The question is which of 13 crystals with the rock-salt structure has a lattice parameter a of 4.784 Å, within 0.080 Å. The lattice parameter a is calculated for one candidate at a time with LDA in VASP 6.6.1. Values of mean atomic mass, already available for each candidate, are as follows.

| candidate | mean atomic mass (u) |
|---|---|
| SrTe | 107.61 |
| AsTe | 101.26 |
| FeO | 35.92 |
| InTe | 121.21 |
| BaPb | 172.26 |
| ZrB | 51.02 |
| PbSe | 143.09 |
| SnSe | 98.84 |
| ZrN | 52.62 |
| CsH | 66.96 |
| LuSe | 126.97 |
| PbSb | 164.48 |
| NiSi | 43.39 |

The choice of the next candidate is guided by earlier results for crystals with the rock-salt structure, in which a higher mean atomic mass is mostly accompanied by a larger lattice parameter a.

For BaPb, the first candidate, the result is 7.008 Å.

To bring the result down, a candidate with a lower mean atomic mass is needed. The next calculation is for ZrB, with a mean atomic mass of 51.02 u, and gives 4.836 Å.

The crystal thus meets the target of 4.784 Å, and the search concludes.